The question here is which biaxial strain in the (001) plane brings the volume per atom of MgTe (rock salt) to 26.389 Å³ within 0.040 Å³. It is answered with r2SCAN calculations in GPAW. At settings other than 0, +0.5, +1 and +1.5 %, no runs could be done.

The search begins at 0 %, and the result there is 26.311 Å³. Up to this point the value was too low. It is known that stretching a crystal usually gives it more volume, so the search moved to +0.5 % and obtained 26.498 Å³. No available setting meets the target. The results for 0 % and +0.5 % enclose 26.389 Å³, yet both lie outside the tolerance. Of these, 0 % comes closest with 26.311 Å³. Interpolating in a straight line gives about +0.21 % for the setting that would match.